Finding the biaxial strain in the (001) plane that gives HfO2 (P4_2/nmc) a chosen density

For HfO2 (P4_2/nmc), which biaxial strain in the (001) plane gives a density of 11.45 g/cm³? Within 0.03 g/cm³ is close enough. Calculations with LDA in SIESTA 5.4.2 will tell. We can only run the calculations at -3.6, -2.4, -1.2 and 0 %.

A first calculation at 0 % gives 11.02 g/cm³. The current value is too low. It is known that stretching a crystal usually lowers its density. This points towards -2.4 %, which gives 11.43 g/cm³. That is close enough to 11.45 g/cm³. The search stops after two runs.